Finding the biaxial strain in the (001) plane at which CoSi2 (fluorite) reaches a given mean nearest-neighbour distance

Our task is to locate the biaxial strain in the (001) plane that brings the mean nearest-neighbour distance of CoSi2 (fluorite) to 2.3156 Å, within 0.0009 Å, by means of PBEsol calculations in CP2K 2026.2. The admissible settings for a run are -1.5, -0.75, 0, +0.75 and +1.5 %. No other values can be treated.

The first run, at 0 %, gives 2.3058 Å. We know from physics that stretching a crystal usually moves its atoms apart. With the present value too low, the appropriate next setting is +1.5 %, and the calculation there gives 2.3158 Å. The result is within the tolerance, so the target of 2.3156 Å is met and no further runs are needed. For reference, interpolation between the runs gives about +1.470 % as the setting for exactly 2.3156 Å.